Screening crystals of three elements for a target Young's modulus

Out of 8 crystals of three elements, we want the one with a Young's modulus of 116.21 GPa, within 8.00 GPa. Calculations use PBEsol in the unnamed plane-wave code and treat one candidate at a time. The table below lists the volume per atom for each candidate, taken from earlier calculations.

| candidate | volume per atom (Å³) |
|---|---|
| Al4GaSb5 (R3m) | 29.06 |
| Mg3ZnO4 (R-3m) | 9.44 |
| TaSi2C3 (P3m1) | 11.55 |
| Lu2Pb2O7 (C2/m) | 16.55 |
| In2Cu2Au (P3m1) | 17.50 |
| InAuSn (half-Heusler) | 23.96 |
| Zr3C2N (P6_322) | 12.41 |
| Al3CoAg (P3m1) | 15.11 |

For crystals of three elements, earlier results suggest a simple rule: a larger volume per atom usually means a lower Young's modulus. We let this rule steer the search.

Starting with Mg3ZnO4, we find a Young's modulus of 253.88 GPa.

That is too high, so the next candidate has a larger volume per atom: Lu2Pb2O7, with 16.55 Å³. It gives 65.88 GPa.

The linear estimate through the last two points is a volume per atom of about 14.65 Å³. We calculate Al3CoAg, whose volume per atom of 15.11 Å³ is closest, and get 183.96 GPa.

The search ends here without a match. From the results so far and the rule we used to guide the search, the crystal we want should have a volume per atom between 15.11 Å³ and 16.55 Å³, but none of the untried candidates falls in that range. The closest result was that of Lu2Pb2O7, at 65.88 GPa.